Which of 9 crystals that contain mercury has a formation energy of -0.393 eV/atom, within 0.020 eV/atom? The formation energy is calculated for one candidate at a time with PBE in Quantum ESPRESSO. The table below lists the mean nearest-neighbour distance of each candidate, taken from earlier calculations.

| candidate | structure | mean nearest-neighbour distance (Å) |
|---|---|---|
| Zn2Hg2SeS3 | P3m1 | 2.4688 |
| Cd3Hg3Se2S4 | P3m1 | 2.6010 |
| Hg5Te2SeS2 | I4mm | 2.7963 |
| Hg2Ru2O7 | Fd-3m | 2.0183 |
| HgPbS2 | P3m1 | 2.6628 |
| MgTiHg6 | P-6m2 | 3.0045 |
| Hg2PCl | R3m | 2.5759 |
| CuHg2Ir | P4/mmm | 2.7965 |
| Hg3Te2Se | Imm2 | 2.7743 |

Among crystals that contain mercury, a larger mean nearest-neighbour distance has mostly gone with a higher formation energy in earlier results. This trend guides the choice of candidates. Starting with MgTiHg6, the calculated formation energy is 0.034 eV/atom. The last result exceeds the target, so Cd3Hg3Se2S4 is calculated next, with a smaller mean nearest-neighbour distance of 2.6010 Å. It gives -0.385 eV/atom. With this result inside the tolerance, the crystal is identified, and the workflow stops after two runs.